# Strain along [010] under uniaxial stress as a handle on the minimum direct gap of ScAl5N6 (C2/m)

At which strain along [010] under uniaxial stress does the minimum direct gap of ScAl5N6 (C2/m) come to 4.795 eV, within 0.020 eV? Calculations with HSE06 in VASP 6.6.1 answer this. Before these calculations, the structures had been relaxed with another method, PBEsol. The settings that can be run are -2, -1, 0, +1 and +2 %, and nothing in between.

We start at 0 % and obtain 4.620 eV. At this point the result is too low, but one run cannot show the direction. A second run at -1 % yields 4.712 eV. Drawing a straight line through the last two results gives an estimate of about -1.9 %. We run at -2 %, the nearest available setting, and get 4.797 eV. The target of 4.795 eV is now met within the tolerance, and the search is complete.